Among 16 crystals that contain tungsten, we look for one whose longitudinal speed of sound comes to 2.345 km/s, allowing 0.100 km/s. The longitudinal speed of sound is obtained with PET-MAD-S 1.6 in UPET, candidate by candidate.

Each candidate has a volume per atom known from earlier calculations. These values appear in the following table.

```
candidate     structure  volume per atom (Å³)
NbW3              Fm-3m                  16.4
WMoSiN             Pmm2                  12.8
AlWCN              P3m1                  11.7
CaWS4            I4_1/a                  24.1
WMoC               P3m1                  12.5
TaW3               Ama2                  16.7
TiWO5                Cc                  11.4
PtWMo2             Amm2                  15.6
WSiGe              Cmmm                  14.2
Ta2WMoCN             Pm                  12.9
Ru3WO8             Pmmm                  10.7
Rb2WCl6           Fm-3m                  27.0
Ta2NbWS8           P2/m                  19.0
WAs2             Cmc2_1                  17.2
AlInCu2W4O16         C2                  11.1
TaWMo4             Cmmm                  16.1
```

In the search that follows, one guide is the trend seen earlier for crystals that contain tungsten: where the volume per atom is larger, the longitudinal speed of sound is mostly lower.

We begin with TaWMo4, which gives 4.954 km/s. With the last value too high, Rb2WCl6 is taken next, as its volume per atom (27.0 Å³) is larger. The calculation yields 2.397 km/s. Here the target of 2.345 km/s is met, and the crystal in question has been found after two runs.